I looked for a crystal with a band gap of 3.72 eV, within 0.10 eV, among 10 crystals of space group P-3m1, working through them one at a time with optB88-vdW in SIESTA 5.4.2.

The table below lists the mean nearest-neighbour distance of each candidate, taken from earlier calculations.

<table>
<tr><th>candidate</th><th>mean nearest-neighbour distance (Å)</th></tr>
<tr><td>KAlMo2O8</td><td>1.87</td></tr>
<tr><td>Sc4GeTe7</td><td>2.91</td></tr>
<tr><td>SiGeO4</td><td>1.67</td></tr>
<tr><td>TiSnS4</td><td>2.54</td></tr>
<tr><td>HfSeS</td><td>2.63</td></tr>
<tr><td>Lu2O3</td><td>2.24</td></tr>
<tr><td>SrCd2As2</td><td>2.85</td></tr>
<tr><td>Na2CuCl3</td><td>2.70</td></tr>
<tr><td>LaYO3</td><td>2.37</td></tr>
<tr><td>NbAl2Ru3</td><td>2.63</td></tr>
</table>

Earlier results for crystals of space group P-3m1 show that those with a larger mean nearest-neighbour distance mostly have a smaller band gap, and I used this to guide the choice.

I started with NbAl2Ru3, whose band gap came out at 0.00 eV. Being too low, the result pointed to a crystal with a smaller mean nearest-neighbour distance. That was KAlMo2O8, at 1.87 Å, with a result of 3.68 eV. This time the result was 3.68 eV for KAlMo2O8, close enough to 3.72 eV, and two runs had been enough.